Which biaxial strain in the (001) plane brings In4As3P (Pmm2) to the set maximum zone-centre phonon frequency without LO shift

The question is at which biaxial strain in the (001) plane the maximum zone-centre phonon frequency without LO shift of In4As3P (Pmm2) comes to 280 cm⁻¹, within 1 cm⁻¹. It is settled by PET-OMat-S calculations run in UPET. Calculations are available at 0, +1.2, +2.4 and +3.6 % and at no other settings.

At 0 % the result is 288 cm⁻¹.
First run at an end of the range: too high. Remaining settings all lie on one side, and +2.4 % is next, with 280 cm⁻¹.
With 280 cm⁻¹ at +2.4 %, the search ends after two runs.